Among 11 crystals that contain iron, one with a degree of spin polarisation near the Fermi level of 51.59 % to within 2.00 % is sought. Each candidate in turn is calculated with PBEsol in GPAW 26.7.0.

For all candidates, the mean atomic mass is known beforehand. It is listed below.

```
candidate,structure,mean atomic mass (u)
InFe3Ir4,Pmmm,131
MgFeTe2,P-4m2,84
FeCo3,Cu3Au type,58
VFe2,CdI2 type,54
InFe3Cu4,Pmmm,67
AlFe2BiO6,R3,44
FeO,rock salt,36
FeCo,Cmm2,57
FeNi,CsCl type,57
FeNi3,Cu3Au type,58
TiFe2BiO6,R3,46
```

Previous results for crystals that contain iron show mean atomic mass and degree of spin polarisation near the Fermi level mostly moving in opposite directions, those with a higher mean atomic mass having a lower degree of spin polarisation near the Fermi level. This guides the selection. FeNi3 is taken first, with a result of 59.00 %. The result is too high. The next candidate therefore has a higher mean atomic mass: InFe3Cu4, at 67 u, which gives 69.17 %. With InFe3Cu4, the value moved away from the target instead of toward it. Evidently the mean atomic mass is not the only factor, and the search goes on. Since the value is too high, MgFeTe2 is chosen next for its higher mean atomic mass of 84 u. It yields 93.43 %. The rule of thumb fails for MgFeTe2, whose result lies further from the target. Other things besides the mean atomic mass matter, and the search continues. To bring the value down, a crystal with a higher mean atomic mass is needed. InFe3Ir4, with 131 u, gives 51.74 %. This meets the target: InFe3Ir4 gives 51.74 %, close enough to 51.59 %.